## Locating a crystal with a given minimum direct gap among crystals that contain tin

Here the search runs over 12 crystals that contain tin, seeking a minimum direct gap of 1.0 eV within 0.1 eV. We compute one candidate at a time, with PBE+D3 in Quantum ESPRESSO 7.5. We take the structures as relaxed with PBE, a separate method from the one behind the tabulated values.

For each candidate the mean atomic mass is known in advance, as shown in the following table.

```json
[
  {"candidate": "Sn3N4", "structure": "I-43d", "mean atomic mass (u)": 58.88},
  {"candidate": "Mg2GeSnO6", "structure": "R3", "mean atomic mass (u)": 33.59},
  {"candidate": "SnSiO4", "structure": "I-4", "mean atomic mass (u)": 35.13},
  {"candidate": "Si5SnC6", "structure": "P3m1", "mean atomic mass (u)": 27.60},
  {"candidate": "SnO2", "structure": "I4_1/amd", "mean atomic mass (u)": 50.24},
  {"candidate": "MgCd2SnO4", "structure": "P4mm", "mean atomic mass (u)": 53.98},
  {"candidate": "SnCO4", "structure": "I-4", "mean atomic mass (u)": 32.45},
  {"candidate": "Sn3CO8", "structure": "P3m1", "mean atomic mass (u)": 41.34},
  {"candidate": "Si4SnC5", "structure": "P3m1", "mean atomic mass (u)": 29.11},
  {"candidate": "GeSnO4", "structure": "I-4", "mean atomic mass (u)": 42.56},
  {"candidate": "GeSnO4", "structure": "Pmn2_1", "mean atomic mass (u)": 42.56},
  {"candidate": "SiSn3O8", "structure": "P3m1", "mean atomic mass (u)": 42.68}
]
```

For crystals that contain tin, previous results suggest that the minimum direct gap is mostly smaller where the mean atomic mass is higher. The choice is guided by this.

We calculate SnCO4 first and obtain 3.3 eV. To bring the value down, we pick SnO2, whose mean atomic mass of 50.24 u is higher. This yields 1.6 eV. From a straight line through the last two results, the target should lie at a mean atomic mass of about 56.52 u. Among the remaining crystals, Sn3N4 is closest with 58.88 u. Its result is 0.3 eV. A straight line through the last two results puts the target at a mean atomic mass of about 54.23 u. Of the candidates left, MgCd2SnO4 comes nearest (53.98 u), and it gives 1.0 eV. So this crystal is the answer, matching 1.0 eV closely enough.